This section concerns the share of Y replaced by Sc needed for the density of YCu (CsCl type) to reach 5.7 g/cm³, within a tolerance of 0.1 g/cm³. I ran PBEsol calculations in GPAW 26.7.0 at successive settings. Calculations can be carried out only at the following settings: 0, 25, 50, 75 and 100 %.

The initial calculation at 100 % resulted in 5.4 g/cm³. My first run, at an end of the range of settings, fell short of the target. With every remaining setting on one side of it, I continued with 50 % and obtained 5.9 g/cm³. The last two runs, joined by a straight line, point to about 70 %. At 75 %, the closest available setting, I obtained 5.7 g/cm³. The result agrees with the target within the tolerance, and the search was complete after three runs.